The question for Al2O3 (R-3c) is at which share of Al replaced by Ti its density reaches 4.71 g/cm³, within 0.04 g/cm³. I am answering it with PBEsol calculations in the unnamed code. I can only run calculations at the following settings: 0, 25, 50, 75 and 100 %.

At 50 % I get 4.31 g/cm³. The value is too low so far. With only one point the direction is unknown, so next I calculated at 0 % and got 3.95 g/cm³.

The last step went the wrong way, so I went to 75 % on the other side. It gives 4.51 g/cm³. The result is still short of the target, so I went further, to 100 %. The result there is 4.69 g/cm³. This is within the tolerance, so I stopped the search after four runs.

For reference, here are the runs from this report in the order in which I carried them out.

```
share replaced (%)  density (g/cm³)
50                             4.31
0                              3.95
75                             4.51
100                            4.69
```